# AlCuAgPt (Pmmm): setting the density by means of biaxial strain in the (001) plane

The aim is to find the biaxial strain in the (001) plane at which the density of AlCuAgPt (Pmmm) reaches 10.924 g/cm³, within 0.010 g/cm³. This is determined by calculations with PBE in CP2K. The set of admissible settings is restricted to -1, 0, +1 and +2 %.

The search begins at 0 %, where the result is 11.007 g/cm³. The present value is too high. As stretching a crystal usually lowers its density, the appropriate next setting is +2 %. The calculation at this setting gives 10.833 g/cm³. From the last two points, a linear estimate puts the target at roughly +1.0 %. Using +1 %, the nearest available setting, the calculation gives 10.918 g/cm³. The deviation from 10.924 g/cm³ is within the tolerance. The search is therefore complete after three runs.